### Which of the films that contain silicon meets the electron affinity requirement

Out of 13 films that contain silicon, one with an electron affinity of 3.392 eV is wanted, within 0.070 eV. The electron affinity of each candidate is calculated separately, with PBE in Quantum ESPRESSO. Before these calculations, the structures were relaxed with PBEsol.

From earlier calculations, the band gap is already known for each candidate. The values are as follows.

| candidate | crystal structure | film | band gap (eV) |
|---|---|---|---|
| Si2SeO3(0001) | – | 7 Å, Se at the surface | 2.41 |
| Si3C(11-20) | P3m1 | 6.8 Å | 0.18 |
| Si2Ge(110) | C2/m | 11.1 Å, H-capped | 1.21 |
| SiC(10-10) | wurtzite | 16.0 Å, H-capped | 2.53 |
| SiGe2C(11-20) | P3m1 | 7.1 Å | 0.16 |
| Si5Se2O8(10-10) | – | 7 Å, Se at the surface | 1.45 |
| MgSiO3(100) | – | 10 Å, Si at the surface | 3.26 |
| Si3GeBr(010) | – | 13 Å, H-capped, Br at the surface | 0.48 |
| ZnSiN2(100) | Pna2_1 | 13.1 Å | 2.12 |
| HfSiC2(11-20) | R3m | 8.2 Å | 0.78 |
| HfSiO4(010) | Cmmm | 16.3 Å | 1.54 |
| Si4PN3O2(110) | – | 9 Å, P at the surface | 1.95 |
| Si4SbN3O2(110) | – | 9 Å, Sb at the surface | 0.68 |

Among films that contain silicon, a larger band gap has mostly gone together with a smaller electron affinity in earlier results, and the search uses this to choose the next candidate.

The first candidate is Si5Se2O8(10-10), and its electron affinity comes out at 4.631 eV. That is too high. A candidate with a larger band gap is needed, so MgSiO3(100) (3.26 eV) comes next and gives 3.239 eV. That is too low. A candidate with a smaller band gap is needed, so SiC(10-10) (2.53 eV) comes next and gives 2.417 eV. With SiC(10-10), the value moved away from the target despite the rule of thumb, so the band gap is not the whole story. The search carries on from here. Since the value is too low, the next choice is HfSiO4(010), with a smaller band gap of 1.54 eV. The result is 5.453 eV. From the last two results, a straight line reaches the target at a band gap of roughly 2.21 eV. The remaining candidate closest to this is ZnSiN2(100), at 2.12 eV, and it gives 3.412 eV. That value is close enough to 3.392 eV, so this crystal is the one sought, found after five runs.